**Search for the share of Si replaced by Sn at which GeSiC2 (P-4m2) reaches a given volume per atom**

The search looks for the share of Si replaced by Sn that brings the volume per atom of GeSiC2 (P-4m2) to 11.726 Å³ within 0.100 Å³, using r2SCAN calculations in the unnamed plane-wave code. Only the settings 0, 25, 50, 75 and 100 % are available for runs.

Run 1 at 100 %: 13.918 Å³.

The first run was made at an end of the range, and its value exceeds the target. This leaves settings on one side only, and 50 %, run next, gives 12.407 Å³.

The linear estimate from the last two runs is about 27 %. The next run uses the nearest available setting, 25 %, and gives 11.737 Å³.

This meets the target 11.726 Å³ within the tolerance. The search ends here, after three runs.